The question is which of 9 crystals that contain gallium has a maximum zone-centre phonon frequency without LO shift of 712.0 cm⁻¹, within 20.0 cm⁻¹. The maximum zone-centre phonon frequency without LO shift was calculated for one candidate at a time, with SevenNet-0+D3(BJ) in SevenNet 0.13.0. The candidates and their known mean atomic masses are as follows.

| candidate | structure | mean atomic mass (u) |
|---|---|---|
| YScGaN3 | P3m1 | 40.93 |
| Ga7InS8 | P3m1 | 53.71 |
| Al2GaInO6 | P-6m2 | 33.45 |
| AlGaSbAs | Pmm2 | 73.35 |
| GaIn4P5 | R3m | 68.39 |
| ScGaCu2O4 | P-3m1 | 38.22 |
| LuGa2InO6 | P-3m1 | 52.52 |
| ScGa6InN8 | R-3m | 43.14 |
| Al2GaAs3 | P3m1 | 58.08 |

The choice of the next candidate is guided by earlier results for crystals that contain gallium, in which a higher mean atomic mass mostly coincided with a lower maximum zone-centre phonon frequency without LO shift.

1. Starting with AlGaSbAs, the result is 312.9 cm⁻¹.
2. Too low, so ScGa6InN8 was next, as its mean atomic mass of 43.14 u is lower. The result was 655.5 cm⁻¹.
3. Draw a straight line through the last two points. It reaches the target at a mean atomic mass of roughly 38.16 u. ScGaCu2O4, at 38.22 u, is the closest match left. It gives 723.5 cm⁻¹.

This crystal is accordingly the one that was being looked for, and no further candidates need to be examined.